**Finding the share of Ge replaced by Sn that gives GeTe (R3m) a chosen lattice parameter a**

The aim is to find the share of Ge replaced by Sn for which GeTe (R3m) has a lattice parameter a of 4.27 Å, with a tolerance of 0.01 Å. Each run is a calculation with LDA in GPAW 26.7.0. Keep in mind that runs exist for 0, 25, 50, 75 and 100 % only.

The first run, at 75 %, gives 4.34 Å.

The result is above the target. A single run does not tell us the direction, so a second one follows at 50 %, giving 4.27 Å. This is within the tolerance, so the search stops here.